Calculations with LDA, performed in GPAW, are used to determine the biaxial strain in the (001) plane at which the minimum direct gap of Si2CO6 (C2) equals 6.22 eV to within 0.01 eV. All structures were first relaxed using PBEsol, and the present calculations were performed on these relaxed structures. Within this study, a crystal can be evaluated at 0, +0.5, +1 and +1.5 % only.

A first calculation is made at 0 % and returns 6.33 eV.

The initial calculation was made at an extreme setting and produced a value above the target. This leaves only settings on one side, and the search proceeds to +0.5 %, for which the result is 6.30 eV.

The last two results, joined by a straight line, point to about +1.83 %. Calculation at the nearest available setting, +1.5 %, returns 6.22 eV.

The target of 6.22 eV is thereby met within the tolerance, and the search stops here.